The target is an effective hole mass of 0.43 mₑ, within 0.07 mₑ. There are 9 crystals of space group P2/m to choose from. Candidates are calculated one by one, using PBEsol in VASP 6.6.1. We start from known values. Earlier calculations give the minimum direct gap of all candidates, listed here.

```
candidate   minimum direct gap (eV)
Hf3SiO8                       2.914
NaMgHBr2                      3.820
RbYMg4As4                     0.822
La4S3O3                       1.215
Zr3SiO8                       2.603
RbMg4ScAs4                    0.519
MgInSe2I                      0.780
NaMgHCl2                      4.359
Ti3SiO8                       1.473
```

For crystals of space group P2/m, earlier results link two properties. When the minimum direct gap is larger, the effective hole mass is mostly larger. The search follows this trend.

First comes Zr3SiO8. Its result is 2.09 mₑ. The value is too high. The next crystal, RbMg4ScAs4, has a smaller minimum direct gap: 0.519 eV. It gives 0.20 mₑ. Use a straight line through the two latest results. It suggests a minimum direct gap of about 0.773 eV. The nearest candidate left is MgInSe2I, at 0.780 eV. It gives 0.44 mₑ. This crystal meets the target of 0.43 mₑ. The search is complete.